A target mean nearest-neighbour distance among crystals that contain cadmium

Among 8 crystals that contain cadmium, the aim is to find one whose mean nearest-neighbour distance equals 2.89 Å to within 0.01 Å. Candidates are calculated one after another with LDA in CP2K 2026.2.

For all candidates, the mean atomic mass is already available, as listed below.

```
candidate	structure	mean atomic mass (u)
Cd5Te4Se	I4/mmm	115.14
ZnCdSnO4	Imma	51.50
ZnCd5SeS5	P2	72.23
Cd4SnS5	R-3m	72.86
Cd2Hg3Se2S3	R3m	108.07
ZnCd2Hg2Te5	R3m	132.94
In4CdAs4S	R3m	90.34
Zn2CdSe3	P3m1	80.01
```

The choice of candidates is guided by earlier results for crystals that contain cadmium, in which a higher mean atomic mass mostly coincides with a larger mean nearest-neighbour distance.

The search starts with Cd4SnS5, whose mean nearest-neighbour distance comes out as 2.70 Å.

Too low a value calls for a higher mean atomic mass, so In4CdAs4S (90.34 u) follows. It gives 2.57 Å.

Against the rule of thumb, the result for In4CdAs4S lies further from the target. The mean atomic mass alone does not determine the outcome, so the search proceeds. Because the result is too low, Cd5Te4Se is calculated next. Its mean atomic mass of 115.14 u is higher, and it yields 2.89 Å.

The crystal therefore meets the requirement, and no further candidate is examined.